Tuning the minimum direct gap of Ga3InSeS3 (P3m1) by biaxial strain in the (0001) plane

This section finds, by PBE+D3(BJ) calculations in VASP 6.6.1, the biaxial strain in the (0001) plane at which the minimum direct gap of Ga3InSeS3 (P3m1) comes within 0.030 eV of 0.968 eV. Calculations are available only at -0.8, 0, +0.8 and +1.6 %.

At 0 %, the calculation yields 1.111 eV. This is too high. The direction of the dependence is not yet known, so a second run is made at +0.8 %. It gives 0.953 eV. The deviation from the target 0.968 eV is within the tolerance, so the search stops here.